### Determining the pressure needed for a given band gap of Si2SnCO8 (P3m1)

The task is to find the pressure at which Si2SnCO8 (P3m1) has a band gap of 2.96 eV, allowing a deviation of 0.02 eV. To do so, we perform calculations with PBEsol in GPAW 26.7.0 with local orbitals. Only the settings 0, 1.5, 3, 4.5 and 6 GPa are available for the calculations.

A first calculation is made at 0 GPa. The result is 2.49 eV. With the first run at an end of the range and its result too low, the remaining candidates lie on one side. 3 GPa is run next and gives 2.74 eV.

Assuming a straight line through the two most recent points, we expect the target at about 5.6 GPa. The run at 6 GPa, the nearest available setting, gives 2.97 eV. Since this value is close enough to the target of 2.96 eV, the search is complete. It took three runs.